## Finding the share of Al replaced by Ga that gives Al5InAs5P (Cm) a set lattice parameter c

Using GFN1-xTB in tblite 0.8.0, we searched for the share of Al replaced by Ga giving a lattice parameter c of 8.0501 Å for Al5InAs5P (Cm), to within 0.0030 Å. Only the settings 0, 40, 60, 80 and 100 % were accessible to the calculations.

At 100 %, the first result was 8.1396 Å. Because the first run, at an extreme setting, already gave a value that was too high, the search could only move in one direction. 60 % came next and gave 8.0577 Å. The direction was right but the step too small, so we tried 40 %. This gave 8.0508 Å. It was within the tolerance, so the search stopped there.